Which of these 9 crystals of space group P3m1 that contain iridium reaches a density of states near the Fermi level of 1.40 states/eV per atom, within 0.03 states/eV per atom? Candidates are calculated singly with LDA in VASP 6.6.1.

Start from mean nearest-neighbour distance, known for each candidate from earlier calculations.

```
candidate    mean nearest-neighbour distance (Å)
AlCoCuIr                                  2.4637
Ni2PtIrSi2                                2.3211
PdIrRuSi6                                 2.4204
CoCuAgIr                                  2.5663
Cu2RhIr                                   2.5423
Al4Ir2Ru2Mo                               2.4741
Pt2RhIr                                   2.6709
NiIrRu2                                   2.5454
Al2RhIr                                   2.4839
```

Use the trend found earlier for crystals of space group P3m1 that contain iridium: a larger mean nearest-neighbour distance mostly means a higher density of states near the Fermi level.

The first candidate is CoCuAgIr, with a density of states near the Fermi level of 1.04 states/eV per atom. Since the value is too low, Pt2RhIr follows, its mean nearest-neighbour distance being larger at 2.6709 Å. It yields 1.41 states/eV per atom. This is the crystal sought, found after two runs.